Matching a wanted mean nearest-neighbour distance among crystals that contain rhodium

The task: find, among 12 crystals that contain rhodium, a crystal whose mean nearest-neighbour distance comes within 0.01 Å of 2.65 Å. The unnamed code computes one candidate after the other with r2SCAN.

The following table gives the known mean atomic mass of each candidate.

```
candidate,structure,mean atomic mass (u)
HfRhBi,half-Heusler,163
Al3NiPtRh,P4mm,73
Rh2Ru5,C2/m,102
RhRu5,Pmm2,101
NaLi2Lu3Rh3Sb3,Imm2,103
VRh3,Cu3Au type,90
Al4RhRu3,P4/mmm,64
NbRhIr2,P4/mmm,145
PtRh3,I4/mmm,126
CuRh,P3m1,83
PtRhIr2,P4mm,171
Al6NiRh3Ir2,Pmmm,76
```

For crystals that contain rhodium, earlier results link the two properties: where the mean atomic mass is higher, the mean nearest-neighbour distance is mostly larger too. That pattern steers the search. We begin with NbRhIr2, which gives 2.75 Å. Too high. We turn to NaLi2Lu3Rh3Sb3, whose mean atomic mass is lower at 103 u, and obtain 2.82 Å. Against expectation, NaLi2Lu3Rh3Sb3 takes the result further from the target. The mean atomic mass clearly does not settle everything, and the search goes on. To bring the value down, we try Al4RhRu3, with a mean atomic mass of 64 u, which is lower. It returns 2.58 Å. On a straight line, the target sits at a mean atomic mass around 75 u. We pick Al6NiRh3Ir2, whose mean atomic mass of 76 u comes closest, and obtain 2.55 Å. Al6NiRh3Ir2 goes the wrong way, which shows that the mean atomic mass alone does not decide the outcome. We carry on. Since the value lies below the target, we choose RhRu5 for its higher mean atomic mass, 101 u. Its result is 2.63 Å. A linear estimate places the target at a mean atomic mass of about 107 u. The candidate nearest to that is Rh2Ru5, at 102 u, and it gives 2.65 Å. This crystal fits the target, and the search finishes after six runs.